# Finding the biaxial strain in the (0001) plane at which Fe5CuSe6 (R-3) reaches a given net spin moment per atom

At which biaxial strain in the (0001) plane does Fe5CuSe6 (R-3) have a net spin moment per atom of 0.892 μB, within 0.004 μB? The calculations below, done with PBE in GPAW, answer this. Settings other than 0, +0.5, +1 and +1.5 % cannot be run.

Run one, at 0 %: 0.839 μB. With the first run at the limit of the range giving a value that was too low, every remaining setting lies on one side of it. Next in line was +0.5 %, which gave 0.866 μB. The linear estimate from the last two runs is about +0.98 %. The closest setting available is +1 %, giving 0.894 μB. That is within the tolerance of the target, so the search ends here.